Target: a mean nearest-neighbour distance of 2.142 Å for AlAg2BS4 (I-4), within 0.002 Å. Setting varied: share of Ag replaced by Na. Method: r2SCAN in VASP. Values are available at 0, 25, 50, 75 and 100 %. Other settings have no entries.

At 0 %, the first run gives 2.135 Å.
The first run used a setting at one end of the range. Its result was too low. Only settings on one side are left. The next run uses 25 % and gives 2.141 Å.
The result is within the tolerance, so no further run is needed.